## Searching over biaxial strain in the (0001) plane for a target volume per atom in Al3AsPN (P3m1)

For Al3AsPN (P3m1), we look for the biaxial strain in the (0001) plane that gives a volume per atom of 17.569 Å³ (within 0.030 Å³). Calculations with PBEsol in VASP will tell us. The available settings are -2.4, -1.6, -0.8 and 0 %. No values in between can be computed here.

First try: -2.4 %. This gives 16.978 Å³. So far the value is too low. Since stretching a crystal usually gives it more volume, the search moves to -0.8 %. That run gives 17.391 Å³. Fit a straight line to the last two points. The target falls at roughly -0.11 %. So we run at 0 %, the nearest setting. We get 17.566 Å³. That meets the tolerance. No further runs are needed.